We seek the biaxial strain in the (001) plane at which Co3NiSi8 (C2/m) has a mean nearest-neighbour distance of 2.3244 Å, to within 0.0006 Å, and we use MACE-MPA-0 in MACE 0.3.16 to find it. The calculations cover only the settings -1, -0.5, 0, +0.5 and +1 %.

A first calculation at -0.5 % returns 2.3187 Å.
The value so far is too low. Since stretching a crystal usually moves its atoms apart, the next run moves to 0 %, which gives 2.3219 Å.
A linear estimate from the last two runs places the target near +0.39 %. We run at +0.5 %, the closest available setting, and obtain 2.3246 Å.
The result is close enough to the target of 2.3244 Å, so no further run is needed.